The question is this. At which biaxial strain in the (010) plane does the band gap of Ba2TiSnO6 (Pmm2) reach 2.057 eV, within 0.008 eV? Calculations with PBEsol in VASP 6.6.1 will answer it. Only the settings -0.5, 0, +0.5 and +1 % can be computed. Values between them are not available.

The search starts at 0 %, which gives 2.003 eV. The value is too low, but one run gives no direction. A further run at +1 % is needed. It yields 1.902 eV.

A straight line through the two latest results suggests about -0.53 %. Since -0.5 % is the nearest setting, we run there. It gives 2.057 eV. This is within the tolerance. No further run is needed.